To find the strain along [0001] under uniaxial stress that brings the uniaxial stress of Ti4MoN5 (R-3m) to −5.5 GPa (within 1.0 GPa), I ran a series of PBEsol calculations with VASP. The settings available are -3, -1.5, +1.5 and +3 %. No other values can be run.

The first run, at +1.5 %, gives 5.6 GPa. At this point the result is too high. The physics helps here: more stretching needs more tensile stress. So −3 % is the sensible next step, and it returns −10.8 GPa. A straight line through the last two runs reaches the target at about −1.5 %. The nearest available setting is −1.5 %, which gives −5.5 GPa. The result is within the tolerance around the target, which ends the search after three runs.